Screening nickel-doped crystals for a given gap between filled and empty levels

This section identifies which of 10 nickel-doped crystals reaches a gap between filled and empty levels of 2.710 eV to within 0.100 eV. Each candidate is calculated in turn with HSE06 in the unnamed code.

For each candidate, the change in volume per atom from earlier calculations is given below.

```
candidate  crystal structure                      defect  change in volume (%)
CuPN2                  I-42d  Ni-doped, cell of 64 atoms                 -0.06
LiTaO3                   R3c  Ni-doped, cell of 40 atoms                 -1.85
AlN              zinc blende  Ni-doped, cell of 54 atoms                  0.21
GaN              zinc blende  Ni-doped, cell of 32 atoms                 -0.23
CuInS2                 I-42d  Ni-doped, cell of 40 atoms                 -1.99
PbSe               rock salt  Ni-doped, cell of 32 atoms                 -0.43
BN                  wurtzite  Ni-doped, cell of 72 atoms                  2.08
PbTe               rock salt  Ni-doped, cell of 32 atoms                 -1.04
Ga2O3                   C2/m  Ni-doped, cell of 30 atoms                 -0.10
BaSi2                   Pnma  Ni-doped, cell of 24 atoms                 -1.15
```

Earlier results for nickel-doped crystals show that those with a larger change in volume per atom mostly have a larger gap between filled and empty levels. This guides the choice of candidates.

Ni-doped PbTe is calculated first and gives a gap between filled and empty levels of 1.347 eV.

To raise the result, we select Ni-doped AlN, with a larger change in volume per atom of 0.21 %. Its value is 2.686 eV.

With a result matching 2.710 eV, this crystal is the one sought, identified after two runs.